Search for a target density among crystals that contain nitrogen

The question is which of 13 crystals that contain nitrogen has a density of 6.168 g/cm³, within 0.400 g/cm³. The density is calculated for one candidate at a time with SCAN in VASP. For all candidates, the mean atomic mass is available beforehand, as listed below.

| candidate | structure | mean atomic mass (u) |
|---|---|---|
| CaSiN2 | I-42d | 24 |
| Al6As3P2N | P3m1 | 39 |
| GaInSbN | P3m1 | 80 |
| Zr3N4 | Fd-3m | 47 |
| Hf5NbN6 | P-3m1 | 89 |
| Ga2PN | P3m1 | 46 |
| V2N | rutile | 39 |
| ScAlN2 | R-3m | 25 |
| TiMo2N | P4/nmm | 63 |
| SiGe5N8 | Pm | 36 |
| GaIn3N4 | P3m1 | 59 |
| Hf4C3N | Pm-3m | 96 |
| Al3Ga2InPN5 | Cm | 36 |

Earlier results show a trend for crystals that contain nitrogen: those with a higher mean atomic mass mostly have a higher density. Candidates are chosen with this in mind.

1. The first candidate is Hf5NbN6, with a calculated density of 13.166 g/cm³.
2. As the value is too high, a candidate with a lower mean atomic mass is selected, namely V2N, with 39 u. Its result is 6.083 g/cm³.

The target is met by V2N, with 6.083 g/cm³, after two runs.